We have 11 crystals that contain lead. We want one with a minimum direct gap of 3.23 eV, give or take 0.09 eV. Each candidate is calculated separately with r2SCAN in VASP 6.6.1. The structures were relaxed beforehand. That was done with PBE. We do know the mean atomic mass of every candidate. The table lists it:

| candidate | mean atomic mass (u) |
|---|---|
| BaHgPbSe3 (P-6) | 130.3 |
| Sn2Pb2SeS3 (R3m) | 103.4 |
| NbGaPb2O6 (P4/mmm) | 67.3 |
| Cs2Pb2I3Cl3 (Pmmm) | 116.7 |
| Pb2TeSe (P4/mmm) | 155.2 |
| HfSn2Pb3O9 (P4/mmm) | 78.8 |
| Pb2SeS (R-3m) | 131.4 |
| ZrTiPb2O6 (Imm2) | 64.9 |
| SiPbC2 (R3m) | 64.8 |
| PbTiO3 (cubic perovskite) | 60.6 |
| PbBiClO2 (Cmcm) | 96.7 |

Here is a rule of thumb for crystals that contain lead. When the mean atomic mass is higher, the minimum direct gap is mostly smaller. Earlier results support this, and we use it to choose.

First up is Cs2Pb2I3Cl3, which gives 1.67 eV. The value is below the target. Next comes a crystal with a lower mean atomic mass: ZrTiPb2O6, at 64.9 u. Its result is 3.25 eV. That result falls inside the tolerance. The search ends here with this crystal, after two runs.